This search looks for the biaxial strain in the (0001) plane that brings the minimum direct gap of Li2TaNbO6 (R3) to 6.034 eV. A deviation of up to 0.006 eV is accepted. All runs use HSE06@PBE in GPAW 26.7.0. The crystal structures were relaxed beforehand with PBE. Calculations could be carried out at 0, +1.5, +3 and +4.5 % and at no other settings.

The starting point is 0 %. It gives 6.047 eV. Since the first setting lies at one end of the range, a result that is too high leaves only one side open. The search moves to +3 %. This run gives 5.947 eV.

The target lies between the results at 0 % and +3 %. The next run is at +1.5 %, between them. It gives 6.017 eV. No setting meets the target of 6.034 eV. The neighbouring settings 0 % and +1.5 % give results on either side of it, but neither lies within the tolerance. The closer of the two is 0 %, with 6.047 eV. A straight line between the two results reaches the target at about +0.7 %.